Finding a target mean nearest-neighbour distance among crystals that contain barium

Using UPET with PET-OMAD-S, we calculate the mean nearest-neighbour distance of 9 crystals that contain barium one at a time, until one reaches 3.204 Å within 0.050 Å.

Below, the candidates are listed with their mean atomic mass, which we know beforehand.

| candidate | structure | mean atomic mass (u) |
|---|---|---|
| Ba3Zn2Cd | P-3m1 | 109.2 |
| BaB6 | Pm-3m | 28.9 |
| Ba5NaCaLiN2 | Amm2 | 78.5 |
| Ba2Tl2CuO6 | I4/mmm | 76.6 |
| BaRh2As2 | I4/mmm | 98.6 |
| Ba2Cl3F | Pn-3m | 66.7 |
| BaSrPb2S6 | I-42m | 83.2 |
| Ba4Bi3 | I-43d | 168.0 |
| Ba3SrZr2Nb2O12 | I4mm | 53.0 |

For crystals that contain barium, earlier results suggest a simple trend: the mean atomic mass and the mean nearest-neighbour distance tend to rise together, so a higher mean atomic mass mostly means a larger mean nearest-neighbour distance. We let this trend guide the search.

For BaB6, the first crystal we calculate, the mean nearest-neighbour distance is 1.938 Å. We are below the target, and a crystal with a higher mean atomic mass comes next: Ba3Zn2Cd, at 109.2 u. Its result is 3.485 Å. From a linear estimate based on the last two runs, the target should lie at a mean atomic mass near 94.6 u. The closest candidate left is BaRh2As2, with 98.6 u. Its result is 2.627 Å. So the search ends without a match. Taking the results so far together with the rule that guided the search, the crystal we want should have a mean atomic mass between 98.6 u and 109.2 u, yet none of the candidates we have not tried falls in that range. The closest we came was Ba3Zn2Cd, at 3.485 Å.